Goal: a mean nearest-neighbour distance of 1.910 Å (tolerance 0.040 Å) among 13 crystals of space group R3m. Method: rev-vdW-DF2 in CP2K, one candidate per run. I list the candidates with their mean atomic mass, which was available before the search.

```
candidate   mean atomic mass (u)
AlIn4As5                   86.09
ZnGeS3                     46.84
Ge4SnTe4Se                 99.86
ScGeBiTe4                 119.57
Bi2Te2S                   141.04
Ge2BiSbTe5                123.78
GaIn3Sb2P2                 89.96
TiSeS                      52.97
AlIn4P5                    64.11
AlIn4N5                    55.63
SiC                        20.05
HfNb2VC4                   57.91
HgCdTe2                   142.05
```

For crystals of space group R3m, earlier results show that a higher mean atomic mass mostly goes with a larger mean nearest-neighbour distance, and I choose the next candidate on that basis.

1. Starting candidate: AlIn4As5, result 2.614 Å.
2. To bring the value down, I picked SiC, with a lower mean atomic mass (20.05 u), and got 1.892 Å.

With this result inside the tolerance, I have found the crystal, after two runs.